We look for a bulk modulus of 139 GPa, within 6 GPa, among 12 crystals of space group R-3, calculating one candidate at a time with SevenNet-l3i5 in SevenNet.

The table below lists the volume per atom of every candidate, taken from earlier calculations.

| candidate | volume per atom (Å³) |
|---|---|
| K2LiOs2O6 | 14.12 |
| ZnIn2SnO6 | 12.94 |
| La2YAlO6 | 13.36 |
| Al3GaS6 | 18.47 |
| InSbF6 | 17.26 |
| Zr3Hf3AlPb | 21.52 |
| Mg6TeSO12 | 10.73 |
| La2ScAlO6 | 12.34 |
| CdPtCl6 | 23.46 |
| Li2NbVS6 | 17.84 |
| AlGaO3 | 9.39 |
| ZnIn2GeO6 | 11.64 |

Among crystals of space group R-3, a larger volume per atom mostly goes with a lower bulk modulus, according to earlier results. This helps us choose.

The calculation for Zr3Hf3AlPb, the first candidate, gives 101 GPa.

Too low. We pick a crystal with a smaller volume per atom, Al3GaS6 (18.47 Å³), and get 70 GPa.

Al3GaS6 does not follow the rule of thumb, since its result is further from the target. So volume per atom is only a rough guide, and the search continues. Since the value is too low, the next candidate has a smaller volume per atom: La2YAlO6 with 13.36 Å³, giving 142 GPa.

This crystal meets the target within the tolerance, and the search ends after three runs.